# Finding the right biaxial strain in the (0001) plane for the in-plane stress of GaIn4As2P3 (R3m)

We looked for the biaxial strain in the (0001) plane that brings the in-plane stress of GaIn4As2P3 (R3m) to -2.62 GPa, with a tolerance of 0.30 GPa, using PBEsol in VASP. The runs were limited to -2.4, -1.2, +1.2 and +2.4 %, so no other settings were available to us.

The run at -1.2 % comes out at -1.66 GPa. So far the value is too high. We know that more stretching needs more tensile stress, so the next step was -2.4 %, which gave -3.40 GPa. In the end no setting worked. The settings -2.4 % and -1.2 % are neighbours, and -2.62 GPa falls between their results, yet both miss the tolerance. The nearest is -2.4 %, giving -3.40 GPa, and a linear interpolation puts the target at roughly -1.9 %.